We look for a crystal among 13 crystals of space group C2/m whose shear modulus is 98.83 GPa, to within 3.00 GPa. Each candidate is calculated in turn, using MACE-MPA-0+D3(BJ) in MACE. Earlier calculations provide one mean nearest-neighbour distance per candidate. The table lists these values.

| candidate | mean nearest-neighbour distance (Å) |
|---|---|
| LuYO3 | 2.220 |
| Al4GeO8 | 1.805 |
| YGaO3 | 1.929 |
| Ba2TaBiO6 | 2.186 |
| Zr3Se4S2 | 2.612 |
| TaPb2BiO6 | 2.147 |
| Mg5Zn2O7 | 2.105 |
| SrCa3O4 | 2.394 |
| Ga2Se2S3 | 2.377 |
| BiSbTe2Se | 3.002 |
| ZrSn3S8 | 2.571 |
| MgCdCl4 | 2.538 |
| Hf2Zn2GeO8 | 1.968 |

Earlier results indicate a rule for crystals of space group C2/m. Those with a larger mean nearest-neighbour distance mostly show a lower shear modulus. The search relies on this rule.

The first candidate is Ba2TaBiO6. Its shear modulus comes out as 41.66 GPa. The value is below the target. The next candidate needs a smaller mean nearest-neighbour distance. Al4GeO8 has 1.805 Å and gives 96.80 GPa. This matches the target of 98.83 GPa within the tolerance. It is the crystal that was sought.